# Finding a crystal with a given mean nearest-neighbour distance among crystals of space group Pmmn

Which of 12 crystals of space group Pmmn has a mean nearest-neighbour distance of 2.43 Å, within 0.02 Å? We calculate the mean nearest-neighbour distance one candidate at a time with r2SCAN+rVV10 in VASP 6.6.1. Each candidate's mean atomic mass is known beforehand and given below.

```
candidate  mean atomic mass (u)
RuB2                       40.9
AgRu                      104.5
CrSBr                      54.7
CrClO                      34.5
Cu3Sn                      77.3
TiBrN                      47.3
ScInN2                     46.9
AlClO                      26.1
TaNbN2                     75.5
TaMoS4                     67.5
TiBrO                      47.9
NiSi                       43.4
```

For crystals of space group Pmmn, earlier results mostly pair a higher mean atomic mass with a larger mean nearest-neighbour distance. Candidates are picked with this in mind.

First up is AgRu: 2.68 Å. The value lies above the target. Next is Cu3Sn, whose mean atomic mass of 77.3 u is lower, and it gives 2.61 Å. Above target, so we choose a lower mean atomic mass. CrSBr (54.7 u) gives 2.43 Å. The search is therefore over: this crystal meets 2.43 Å.